We now ask which of 15 crystals of space group I-42m has an effective hole mass of 1.420 mₑ, within 0.080 mₑ, calculating the effective hole mass for one candidate at a time with PBEsol in VASP 6.6.1.

The table below gives the band gap of every candidate, taken from earlier calculations.

| candidate | band gap (eV) |
|---|---|
| BaNa2SiS4 | 2.85 |
| MgZn3Se4 | 1.52 |
| CaLi2GeO4 | 4.21 |
| CdCu2SiTe4 | 0.39 |
| K2AlInTe4 | 1.22 |
| YScAl2O6 | 3.00 |
| Ca2GaCuTe4 | 0.69 |
| CaLi2PbO4 | 1.58 |
| Zn4TeSeS2 | 1.24 |
| K6ZnCdH10 | 3.43 |
| CdAg2SiS4 | 0.95 |
| Hf3TiO8 | 3.37 |
| HfTi3O8 | 2.49 |
| LaYGa2O6 | 3.63 |
| ScAl2GaO6 | 2.18 |

Among crystals of space group I-42m, a larger band gap has mostly gone together with a larger effective hole mass in earlier results. We use this trend to decide which candidate to try next.

For the first candidate, CdCu2SiTe4, the effective hole mass comes to 0.126 mₑ.

To raise the result, a candidate with a larger band gap is selected: ScAl2GaO6 (2.18 eV), giving 1.356 mₑ.

Since this is within the tolerance of the target, this crystal is the one we were looking for.